Among 11 crystals of two elements, I looked for one with a minimum direct gap of 3.044 eV, give or take 0.100 eV. Each candidate was calculated separately with WC in SIESTA. The structures themselves come from an earlier relaxation with r2SCAN, not with the method used here.

The mean atomic mass is already known for every candidate:

| candidate | mean atomic mass (u) |
|---|---|
| BaS (NiAs type) | 84.7 |
| Cu2S (Pn-3m) | 53.1 |
| GeO2 (P6_222) | 34.9 |
| SiGe (Cm) | 50.4 |
| Sr2Ge (Pnma) | 82.6 |
| Cr2O3 (R-3c) | 30.4 |
| CO2 (P6_222) | 14.7 |
| Si5Sn (P2_1/m) | 43.2 |
| GeC (P3m1) | 42.3 |
| TiO2 (P6_222) | 26.6 |
| SnO2 (rutile) | 50.2 |

Looking at earlier results for crystals of two elements, those with a higher mean atomic mass tend to have a smaller minimum direct gap. I used that to pick candidates.

Si5Sn comes first, at 0.228 eV. Too low means going to a lower mean atomic mass. For CO2 (mean atomic mass 14.7 u) the result is 6.214 eV. Going by a straight line through the last two results, the target sits at roughly 29.8 u in mean atomic mass. Next is Cr2O3 (30.4 u), the closest match left, at 1.607 eV. A straight-line fit to the last two points suggests a mean atomic mass of about 25.5 u. That makes TiO2 (26.6 u) the best remaining pick, and it comes out at 3.438 eV. After four runs, I have to report that the search came up empty. The results and the search rule both point to a mean atomic mass somewhere between 26.6 u and 30.4 u, and there's no untried candidate in that interval. TiO2's value of 3.438 eV was the nearest we got.